At which biaxial strain in the (010) plane does the mean nearest-neighbour distance of BaSrRu2O6 (Imm2) reach 2.1262 Å, within 0.0007 Å? This is determined by calculations with MACE-MPA-0 in MACE 0.3.16. No settings other than -1, -0.5, 0, +0.5 and +1 % were considered in the calculations.

A first run is made at 0 %. It gives 2.1351 Å. The next run used −0.5 %, which gave 2.1314 Å. This setting was chosen on the side indicated by physics, since stretching a crystal usually moves its atoms apart and the preceding value was too high.

The target is estimated at about −1.20 % by a straight line through the two latest runs. The nearest setting that can be used is −1 %, and it gives 2.1260 Å. The deviation from the target is within the tolerance. The search was therefore closed.